We look for the biaxial strain in the (001) plane that brings the mean nearest-neighbour distance of ZrRu (CsCl type) to 2.7556 Å, allowing a tolerance of 0.0030 Å. The calculations use LDA in VASP. Since calculations could be done at -2.4, -1.2, 0, +1.2 and +2.4 % only, the question must be answered among these values.

Starting at 0 %, we find 2.7818 Å. −1.2 % is the next choice: the value is too high, and stretching a crystal usually moves its atoms apart. It yields 2.7683 Å. A straight line through the last two runs reaches the target at about −2.3 %. The nearest available setting is −2.4 %, which gives 2.7552 Å. This lies within the tolerance, so 2.7556 Å counts as reached after three runs in total.